Which pressure gives Se2C (Pa-3) a minimum direct gap of 2.51 eV, within 0.02 eV, is the question here, and calculations with r2SCAN+rVV10 in the unnamed code settle it. Only the settings 0, 0.5, 1, 1.5 and 2 GPa enter the calculations, so the answer must come from among them.

A first run at 0 GPa returns 2.70 eV. With the first run at the edge of the range and its value too high, every remaining candidate lies on one side. The search turns to 0.5 GPa and obtains 2.59 eV. Drawing a straight line through the two latest results puts the target near 0.86 GPa. At 1 GPa, the closest setting on offer, the result is 2.51 eV. The value now falls within the tolerance, which ends the search after three runs.